Among 13 crystals that contain aluminium, I looked for one with a band gap of 3.480 eV to within 0.100 eV, running HSE06 in VASP 6.6.1 on one candidate after the other. All geometries come from an earlier relaxation with PBEsol. The mean atomic mass is already known for every candidate and is listed below.

| candidate | mean atomic mass (u) |
|---|---|
| Sc3AlN4 (Cmmm) | 27.2 |
| AlIn2Sb3 (I-4m2) | 103.7 |
| AlIn3Sb2P2 (Cm) | 84.6 |
| ScAlN2 (P-4m2) | 25.0 |
| Al4Ga2As5N (P3m1) | 53.0 |
| Al2Te3 (I4_1md) | 87.4 |
| YAl4N5 (C2/m) | 26.7 |
| ScAlIn2O6 (P4/mmm) | 39.8 |
| SrHfAl2O6 (P4/mmm) | 41.6 |
| ScAlAs2 (P4/mmm) | 55.4 |
| InAlN2 (C2/m) | 42.5 |
| AlAs (NiAs type) | 51.0 |
| Li2AlGaO4 (Pmn2_1) | 21.8 |

Earlier results for crystals that contain aluminium show that those with a higher mean atomic mass mostly have a smaller band gap. That guides the choice of the next candidate. Starting with ScAlAs2, the calculated band gap is 0.000 eV. The result is below the target, so I moved to a crystal with a lower mean atomic mass, namely ScAlN2 at 25.0 u. It gives 3.414 eV. That is within the tolerance, so this crystal is the one being looked for.